There are 12 bismuth-doped crystals to choose from. We want one whose change in volume per atom is 0.94 %, within 0.10 %, and we calculate one candidate at a time with PET-MAD-S 1.6 in UPET 0.3.1. Earlier calculations provide a useful starting point. The table lists the distance to the site's neighbours of every candidate.

| candidate | crystal structure | defect | mean distance to neighbours (Å) |
|---|---|---|---|
| Cu3SbSe4 | I-42m | Bi-doped, cell of 32 atoms | 2.744 |
| LaNiAuSn2 | Cmme | Bi-doped, cell of 30 atoms | 2.834 |
| BaAu2SnS4 | C222_1 | Bi-doped, cell of 32 atoms | 2.686 |
| Zn2TeSe | P-4m2 | Bi-doped, cell of 32 atoms | 2.615 |
| MgHf2IN3 | P4/mmm | Bi-doped, cell of 28 atoms | 2.383 |
| La2Pt2O7 | Fd-3m | Bi-doped, cell of 44 atoms | 2.483 |
| Ti3Nb2CN4 | Cm | Bi-doped, cell of 30 atoms | 2.345 |
| Mg3Cu2As2Te | P4/mmm | Bi-doped, cell of 32 atoms | 2.812 |
| Ta3CN2 | R32 | Bi-doped, cell of 24 atoms | 2.442 |
| Si3Ge | Cmcm | Bi-doped, +2.4% biaxial strain in the (010) plane, cell of 32 atoms | 2.642 |
| SiGe2Pb | R3m | Bi-doped, cell of 28 atoms | 2.729 |
| CoPtO2 | R-3m | Bi-doped, cell of 28 atoms | 2.213 |

In earlier results for bismuth-doped crystals, crystals with a larger distance to the site's neighbours mostly show a smaller change in volume per atom. The choice of candidate follows this trend.

1. We begin with Bi-doped CoPtO2. Its change in volume per atom comes out as 7.34 %.
2. We are above the target, so the next crystal should have a larger distance to the site's neighbours. Bi-doped LaNiAuSn2 fits, with 2.834 Å, and gives 0.84 %.

That is close enough to 0.94 %, and the search ends with this crystal.